At which biaxial strain in the (0001) plane does the minimum direct gap of MoTeSe (P-3m1) reach 1.107 eV, within 0.010 eV? This section answers the question with LDA calculations in Elk 10.4.9. The structures were taken from an earlier relaxation with PBE+D3(BJ). Calculations are available only at 0, +1, +2 and +3 %.

Beginning at 0 %, the calculation returns 1.275 eV. A value that is too high at the extreme setting of the range leaves only one direction open. The search continued with +1 % and obtained 1.189 eV. From a linear estimate through the last two points, the target lies at about +2.0 %. The next run therefore uses +2 % and gives 1.108 eV. This meets the target 1.107 eV within the tolerance, and no further run is needed.